### Pressure needed for a chosen lattice parameter c in Sc2InN3 (P-3m1)

We look for the pressure at which Sc2InN3 (P-3m1) has a lattice parameter c of 7.805 Å. A deviation of up to 0.003 Å is accepted. Each run is an MS2 calculation with VASP. Only the settings 0, 1.5, 3 and 4.5 GPa are available for runs.

At 0 GPa, the first calculation gives 7.824 Å. The last result is too high. The relevant physics is that pressure usually shortens the lattice parameters. 1.5 GPa lies on the side this suggests. Its result is 7.806 Å. That is within the tolerance of the target. The search ends here.